It is to be determined which of 9 crystals of two elements reaches a transverse speed of sound of 4.9 km/s, with a tolerance of 0.1 km/s. The calculations are run one candidate at a time in UPET, with PET-OMat-S.

The mean nearest-neighbour distance of each candidate, known from earlier calculations, is listed in the table below.

| candidate | mean nearest-neighbour distance (Å) |
|---|---|
| Hf2Pd (I4/mmm) | 2.89 |
| CaGe2 (R-3m) | 2.73 |
| SrSi2 (I4_1/amd) | 2.61 |
| CaO (rock salt) | 2.42 |
| V3Mn (Cmmm) | 2.46 |
| PtSb (NiAs type) | 2.80 |
| ZrC (rock salt) | 2.35 |
| Fe2Pd (Fmmm) | 2.61 |
| ScN (rock salt) | 2.26 |

Previous calculations on crystals of two elements mostly show a lower transverse speed of sound for those with a larger mean nearest-neighbour distance. The search was guided accordingly.

First, CaO is tried, giving 4.7 km/s. Too low a value is found, so the search moves to a smaller mean nearest-neighbour distance. For ZrC, with 2.35 Å, 4.9 km/s is obtained. This crystal matches the target of 4.9 km/s within the tolerance and is taken as the result of the search.